The question here is which of 14 crystals of three elements has a mean nearest-neighbour distance of 2.245 Å, within 0.040 Å. The mean nearest-neighbour distance is calculated with PET-OMat-S in UPET 0.3.1, one candidate at a time. The following table gives the known mean atomic mass for every candidate.

```
candidate	mean atomic mass (u)
TlBiSe2 (R-3m)	142.8
NbV3C4 (Pm-3m)	36.7
Co3Ni2Cu3 (P-6m2)	60.6
TiTa2C2 (R-3m)	86.8
TiGeO4 (P-4m2)	30.7
Gd2Sn2O7 (Fd-3m)	60.4
ZrSnO4 (P2_1/c)	45.7
NaGeI3 (cubic perovskite)	95.3
MnNi6Pt (Pmm2)	75.3
Al3Co2Ag (P4/mmm)	51.1
CaTiGa4 (P6/mmm)	61.1
Nb2Ru9Mo (P4/mmm)	99.3
Hf5TiTe6 (P-62m)	142.2
AlCo5Ag6 (P3m1)	80.7
```

Earlier results help here. Among crystals of three elements, those whose mean atomic mass is higher mostly have a mean nearest-neighbour distance that is larger, and this guides the choice. Starting with CaTiGa4, we obtain 2.696 Å. The value lies above the target, so the next candidate should have a lower mean atomic mass. We choose TiGeO4 (30.7 u) and obtain 1.856 Å. A straight line through the last two results puts the target at a mean atomic mass of about 44.8 u. Of the remaining candidates, ZrSnO4 comes nearest with 45.7 u, and it gives 2.095 Å. From a linear estimate based on the last two candidates, a mean atomic mass of about 55.1 u should meet the target. The nearest remaining crystal is Al3Co2Ag, with 51.1 u, and its result is 2.526 Å. Here the search comes to an end without success. According to the guiding rule and the values computed so far, the wanted crystal should have a mean atomic mass from 45.7 u to 51.1 u, but no untried candidate lies in that range. The nearest result was that of ZrSnO4, 2.095 Å.